The question here is at which biaxial strain in the (110) plane the density of ZrTiPb2O6 (P4mm) reaches 7.79 g/cm³, within 0.02 g/cm³. We answer it with PET-MAD-S 1.6 calculations in UPET 0.3.1. Only the settings -1.2, 0, +1.2 and +2.4 % can be computed, and the search is restricted to these values.

At -1.2 %, the first calculation gives 8.04 g/cm³. The result so far is too high, and stretching a crystal usually lowers its density. On that basis the search continues with +1.2 %, which returns 7.79 g/cm³. This meets the target of 7.79 g/cm³ within the tolerance, so no further runs are needed.